The question is which of 10 crystals of two elements has a density of 5.09 g/cm³, within 0.50 g/cm³. I calculated the density for one candidate at a time, with PBEsol in VASP.

This table lists the known mean atomic mass of every candidate.

```
candidate	structure	mean atomic mass (u)
Ti2N	rutile	36.6
TiS2	rutile	37.3
Au3Pb	Cu3Au type	199.5
Ag4Pt	R-3m	125.3
CuGe2	Fmmm	69.6
Re2W3	R-3m	184.8
FeCo	Cmme	57.4
LiZn3	P6_3/mmc	50.8
NbCo	CsCl type	75.9
LaHg5	P6/mmm	190.3
```

I went by a trend seen in earlier results for crystals of two elements. Those with a higher mean atomic mass mostly have a higher density.

The first candidate is NbCo. Its density comes out as 8.88 g/cm³. The value is too high. Next came Ti2N, with a lower mean atomic mass of 36.6 u. That gives 5.04 g/cm³. This is the one. The search among the crystals stops here.